Search among films with (001) faces that contain indium for a target surface energy

Our aim was to identify, among 12 films with (001) faces that contain indium, a crystal with a surface energy of 0.48 J/m² to within 0.03 J/m². Each candidate's surface energy was calculated in turn with PBEsol in GPAW.

Previous calculations provide the mean nearest-neighbour distance for all candidates, which are summarised in the table that follows.

| candidate | crystal structure | film | mean nearest-neighbour distance (Å) |
|---|---|---|---|
| Sc4InN5(001) | I4/m | 6.8 Å | 2.19 |
| InN(001) | rock salt | 11.6 Å | 2.31 |
| Ca3In2As4(001) | Pnnm | 8.7 Å | 2.73 |
| GaIn2(001) | I4/mmm | 12.6 Å | 3.08 |
| GaInS3(001) | C2/m | 14.0 Å | 2.35 |
| ScInN2(001) | I4_1/amd | 9.1 Å | 2.21 |
| InBi(001) | P4/nmm | 9.8 Å | 3.05 |
| In(001) | fcc | 16.4 Å | 3.28 |
| GaInBi2(001) | P-4m2 | 4.8 Å | 3.00 |
| YInN2(001) | I4_1/amd | 4.6 Å | 2.25 |
| InS(001) | Pnnm | 5.9 Å | 2.43 |
| NbInO4(001) | P2/c | 5.1 Å | 1.90 |

Since earlier work on films with (001) faces that contain indium found that a larger mean nearest-neighbour distance usually accompanies a lower surface energy, the candidates were chosen with this in mind.

1. We began with NbInO4(001) and obtained a surface energy of 1.15 J/m².
2. This is too high, so we turned next to a crystal with a larger mean nearest-neighbour distance, namely Ca3In2As4(001), whose mean nearest-neighbour distance is 2.73 Å. It gave 0.84 J/m².
3. With the value above the target, we moved to In(001), whose mean nearest-neighbour distance of 3.28 Å is larger, and found 0.50 J/m².

This is the crystal that was sought, so the search ended here after three runs.